Task: among 12 crystals of space group P-3m1, locate one whose bulk modulus lies within 10 GPa of 263 GPa. Each candidate gets its own PBEsol calculation in VASP 6.6.1. Earlier calculations supply the volume per atom of the candidates. They appear in the following table.

```
candidate,volume per atom (Å³)
Nb4Al2CN,14.1
CsRb2Cl3,31.0
PdRu,13.9
NaIrS2,17.8
Ca2ZnO3,12.2
HfTi2N3,10.0
HfTaN2,11.2
Sc5AlN6,10.7
Nb4Ru2CN,13.4
RbAu3Se2,28.0
Sc2GaN3,10.6
BaMoP2O8,14.5
```

The choice follows a trend from earlier results: in crystals of space group P-3m1, the volume per atom and bulk modulus mostly move in opposite directions, so a larger volume per atom points to a lower bulk modulus. We start with HfTaN2 and get 305 GPa. That is too high, so we move to a crystal with a larger volume per atom: PdRu, at 13.9 Å³. It gives 261 GPa. This crystal fits 263 GPa, so the search closes after two runs.